### Target in-plane stress for C (diamond): a search over the biaxial strain in the (110) plane

This section describes how I searched for the biaxial strain in the (110) plane at which the in-plane stress of C (diamond) equals 32.6 GPa within 4.0 GPa, with calculations at the r2SCAN level in the unnamed plane-wave code. Only -3, -1.5, +1.5 and +3 % can be used as settings.

Starting at +1.5 %, I obtain 17.9 GPa. The value so far is too low. Since more stretching needs more tensile stress, I moved to +3 %, which gave 33.5 GPa. This is within the tolerance of the target, so I stopped the search here.